For HfB2 (P6/mmm), the aim was to find the thickness of a film with (11-20) faces at which the mean nearest-neighbour distance reaches 2.006 Å, to within 0.001 Å. The calculations were made with r2SCAN in VASP 6.6.1. Please keep in mind that the runs are restricted to 6.3, 7.8, 9.4 and 10.9 Å.

The first run, at 6.3 Å, gave 1.994 Å. 7.8 Å was tried next, because the first run, made at the end of the range of settings, gave a value that was too low and left candidates on one side only. It gave 2.003 Å. This was a step in the right direction but not a sufficient one, so I went on to 10.9 Å. It gave 2.015 Å. As the runs at 7.8 Å and 10.9 Å lie on either side of the target, the next run was at 9.4 Å, between them, giving 2.006 Å. As this is within the tolerance, no further runs were needed. The search took four runs in total.